Calculations with PBEsol in VASP 6.6.1 are made one candidate at a time, to find which of 8 films that contain selenium has a work function of 3.55 eV, within 0.07 eV.

Each candidate's mean nearest-neighbour distance has been calculated before, and the values are listed below.

```
candidate       crystal structure    film  mean nearest-neighbour distance (Å)
YSe(001)                rock salt   5.7 Å                               2.8534
OsSe2(010)                   Pnnm  14.9 Å                               2.4171
Co3Se4(001)                  C2/m  15.8 Å                               2.2994
PtTeSe(11-20)                P3m1   7.9 Å                               2.5095
Ru2SnSeS2(010)                 Pc  12.0 Å                               2.3388
TlAuSe2(100)                I-4m2   3.7 Å                               2.5488
Ta4SeS(110)                  P4mm   7.1 Å                               2.5691
ZnCuSe2(11-20)                R3m   3.9 Å                               2.3028
```

Guided by earlier results for films that contain selenium, the search relies on the finding that those with a larger mean nearest-neighbour distance mostly show a smaller work function.

1. First up is TlAuSe2(100), with a result of 5.44 eV.
2. Above the target, then. Next in line is YSe(001), chosen for its larger mean nearest-neighbour distance of 2.8534 Å, and it gives 3.05 eV.
3. Below the target, then. Next in line is Ta4SeS(110), chosen for its smaller mean nearest-neighbour distance of 2.5691 Å, and it gives 4.18 eV.

In the end, no crystal turned up. Between 2.5691 Å and 2.8534 Å is where the mean nearest-neighbour distance of the sought crystal ought to fall, according to both the rule behind the search and the values obtained so far, but every candidate not yet tried lies outside that band. The best near miss was YSe(001), at 3.05 eV.